The target is a minimum direct gap of 10.9 eV, with a tolerance of 0.2 eV. There are 11 crystals with the rock-salt structure to choose from. Each minimum direct gap comes from an HSE06 calculation in the unnamed plane-wave code. For reference, the table gives the volume per atom of all candidates. The numbers are from earlier calculations.

| candidate | volume per atom (Å³) |
|---|---|
| SrO | 17.11 |
| GaN | 9.32 |
| PbTe | 34.61 |
| ZnS | 16.37 |
| PbS | 26.58 |
| CdO | 13.03 |
| PbO | 17.60 |
| BeO | 5.86 |
| CaO | 13.81 |
| YN | 14.54 |
| PbSe | 29.38 |

For crystals with the rock-salt structure, earlier data link volume per atom and minimum direct gap in opposite directions. A larger volume per atom mostly comes with a smaller minimum direct gap. The search follows this link.

Candidate one is CdO. Its calculated minimum direct gap is 2.3 eV.

The value is too low. The next crystal, BeO, has a smaller volume per atom of 5.86 Å³. The result is 10.8 eV.

This crystal reaches 10.9 eV within the tolerance. The search stops here.